The question was which of 14 crystals of space group Immm reaches a Debye temperature of 384.6 K within 20.0 K, and we answered it by calculating one candidate at a time with PET-OMat-S in UPET 0.3.1. Below, each candidate is shown with its known mean atomic mass.

| candidate | mean atomic mass (u) |
|---|---|
| Zr2TiN3 | 45.39 |
| Zr2HfN3 | 67.16 |
| NiCuAg2Sn2 | 95.90 |
| Hf4NbN5 | 87.69 |
| AlRu3 | 82.55 |
| Nb2MoSi6 | 50.03 |
| Ta2NbC3 | 81.81 |
| VCu2 | 59.34 |
| SrY2CoO5 | 44.93 |
| ZrTi2N3 | 38.16 |
| YSc2N3 | 36.81 |
| Co2NiPd2Si10 | 44.68 |
| Co2IrSi6 | 53.18 |
| Pb5SeS4 | 124.32 |

The choice is guided by earlier results for crystals of space group Immm, in which a higher mean atomic mass mostly came with a lower Debye temperature. A first calculation for SrY2CoO5 yields a Debye temperature of 437.5 K. Since the result is too high, we chose Co2IrSi6, whose mean atomic mass is higher at 53.18 u, and obtained 408.5 K. A straight line through the last two results puts the target at a mean atomic mass of about 59.98 u. Of the remaining candidates, VCu2 (59.34 u) comes nearest, and it gives 382.2 K. That is close enough to the target, 384.6 K, and the search ends with this crystal after three runs.